The aim is to identify, among 11 crystals of three elements, a crystal with a longitudinal speed of sound of 3.66 km/s within 0.09 km/s, calculating the longitudinal speed of sound of one candidate after another with SevenNet-0 in SevenNet 0.13.0. The following table lists the candidates with the mean atomic mass of each, taken as known.

| candidate | mean atomic mass (u) |
|---|---|
| Mn3TeS2 (P3m1) | 59 |
| Be7HgTe8 (Pm) | 80 |
| B2SbAs (P-4m2) | 55 |
| AlIn3O6 (R32) | 47 |
| Rb2Sn2O5 (P4/mmm) | 54 |
| VW2N3 (P-6m2) | 77 |
| PtRhMo2 (Pmm2) | 122 |
| TiAl2Ag (I-4m2) | 52 |
| Mg2Cu3O5 (I-4m2) | 32 |
| ScHfB4 (Immm) | 44 |
| CaRuO3 (cubic perovskite) | 38 |

The choice is guided by earlier results for crystals of three elements, in which the longitudinal speed of sound mostly falls as the mean atomic mass rises.

1. The search opens with Mg2Cu3O5, for which the result is 5.41 km/s.
2. The value is too high, which points to a higher mean atomic mass. The next choice, Be7HgTe8 at 80 u, yields 3.65 km/s.

The value is close enough to the target of 3.66 km/s, so the search ends with this crystal.